Pressure at which Mg2Cd2TeS3 (Pmmm) attains the wanted volume per atom

For Mg2Cd2TeS3 (Pmmm), the pressure giving a volume per atom of 20.75 Å³ within 0.10 Å³ is located with CHGNet 0.3.0 calculations in the chgnet package. Only 0, 2, 4 and 8 GPa are supported as settings for new runs.

Starting at 0 GPa, the result is 21.73 Å³. It is known that pressure lowers the volume per atom. With the current value too high, 2 GPa was therefore chosen next, and 21.20 Å³ was obtained.

A linear estimate from the last two runs puts the target near 3.7 GPa. At 4 GPa, the closest setting available, 20.75 Å³ is obtained. Since the target is reached within the tolerance, the search is complete.

For reference, the runs are tabulated below in the order of execution.

```
pressure (GPa)  volume per atom (Å³)
0                              21.73
2                              21.20
4                              20.75
```